Searching among crystals with the spinel structure that contain sulfur for a given formation energy

Which of the 15 crystals with the spinel structure that contain sulfur has a formation energy of -1.0317 eV/atom, within 0.0400 eV/atom? We calculate the formation energy of one candidate after another with PBEsol in GPAW.

Each candidate has already had its volume per atom calculated, and these earlier results are summarised below.

| candidate | volume per atom (Å³) |
|---|---|
| In2NiS4 | 19.925 |
| CaCo2S4 | 17.818 |
| Al2CdS4 | 19.237 |
| Lu2CdS4 | 23.479 |
| FeNi2S4 | 14.168 |
| V2HgS4 | 19.195 |
| CaAl2S4 | 20.754 |
| ZnCo2S4 | 15.292 |
| Fe2HgS4 | 16.924 |
| Ti2FeS4 | 17.219 |
| Ga2CdS4 | 19.962 |
| MgCo2S4 | 16.186 |
| Co2CuS4 | 14.592 |
| MgIn2S4 | 22.169 |
| CaTi2S4 | 21.242 |

Earlier results for crystals with the spinel structure that contain sulfur show that those with a larger volume per atom mostly have a lower formation energy, and we use this to guide the choice of the next candidate.

Beginning with Fe2HgS4, we find a formation energy of -0.3757 eV/atom.

That is too high, so the next candidate should have a larger volume per atom: CaTi2S4, with 21.242 Å³, which gives -1.4617 eV/atom.

A straight line through the last two results puts the target at a volume per atom of about 19.532 Å³. Of the candidates left, Al2CdS4 comes nearest with 19.237 Å³, and it gives -1.0188 eV/atom.

We have therefore found the crystal in question and can stop here.